The task is to find, among 14 crystals of space group R3, a crystal whose mean nearest-neighbour distance is 2.768 Å within 0.020 Å. Each candidate is computed in turn with MACE-MPA-0 in MACE.

We start from the mean atomic mass, which is known for all candidates:

| candidate | mean atomic mass (u) |
|---|---|
| Mg2GeSnO6 | 34 |
| LaTiRu2O6 | 48 |
| AlRuBi2O6 | 64 |
| Na7Pt4Sb | 89 |
| AlInSn2O6 | 48 |
| VCo3Si3Ge | 48 |
| CaMgSn2O6 | 40 |
| Ag2WSnS6 | 71 |
| Na2VBiO6 | 40 |
| LiHgAs3O6 | 48 |
| MgCdSiGeO6 | 33 |
| Co3MoGe4 | 70 |
| MgTeO | 56 |
| ZnCuSn2O6 | 46 |

Earlier results for crystals of space group R3 show that those with a higher mean atomic mass mostly have a larger mean nearest-neighbour distance. This guides the choice of the next candidate.

A first calculation on Na2VBiO6 returns 2.018 Å.

As the value falls short of the target, the next candidate should have a higher mean atomic mass. This is Na7Pt4Sb, at 89 u, which gives 2.776 Å.

With this crystal the search ends after two runs.